**The band gap of HfSnO4 (Cmmm) as a function of strain along [001] under uniaxial stress**

For HfSnO4 (Cmmm), the task is to locate the strain along [001] under uniaxial stress that gives a band gap of 2.414 eV, with a tolerance of 0.010 eV. The runs are done with optB88-vdW in CP2K. The crystal structures used here had been relaxed beforehand with PBEsol. We cannot choose the setting freely, because runs are possible only at -2.4, -1.2, 0, +1.2 and +2.4 %.

The search begins at +2.4 %, where the value is 2.362 eV. Since the first run, made at the end of the range, gave a value that was too low, every setting that could raise it lies on the same side. We take +1.2 % next and find 2.421 eV. This result is close enough to the target of 2.414 eV, and the search stops after two runs. Interpolating between the calculated points gives about +1.34 % as the setting for exactly 2.414 eV.